The question is which of 11 crystals of space group Cmcm has a maximum zone-centre phonon frequency without LO shift of 335.23 cm⁻¹, within 10.00 cm⁻¹. The maximum zone-centre phonon frequency without LO shift is calculated with HSE06 in the unnamed code, one candidate at a time.

Values of the volume per atom from earlier calculations are available for all candidates and are given in the table.

```
candidate  volume per atom (Å³)
MoB                        10.1
ZrCu2                      15.9
ZrV2C                      12.7
ZrGa2                      18.3
TiV2C                      11.3
Ti3Ru                      15.5
MoSi2                      13.4
VGa                        13.9
Ti2V                       15.7
TiSi2                      14.0
NbSi2                      14.8
```

In earlier results for crystals of space group Cmcm, the maximum zone-centre phonon frequency without LO shift mostly falls as the volume per atom rises, and this relation guided which candidate came next.

1. The first candidate is TiV2C, whose maximum zone-centre phonon frequency without LO shift comes out as 564.66 cm⁻¹.
2. Since the value exceeds the target, the next candidate is NbSi2, whose volume per atom is larger at 14.8 Å³. Its result is 446.09 cm⁻¹.
3. Drawing a straight line through the last two points suggests a volume per atom of roughly 18.1 Å³, and ZrGa2, at 18.3 Å³, is the closest candidate left. Its value is 252.90 cm⁻¹.
4. A straight line through the last two results puts the target at a volume per atom of about 16.8 Å³. Of the remaining candidates, ZrCu2 comes closest with 15.9 Å³, and it gives 208.41 cm⁻¹.
5. The value for ZrCu2 departs from the expected trend, and the volume per atom is therefore not all that counts. As the value is below the target, Ti3Ru is chosen next for its smaller volume per atom of 15.5 Å³, and it gives 335.49 cm⁻¹.

This crystal is therefore the one that was sought, and the search ended there.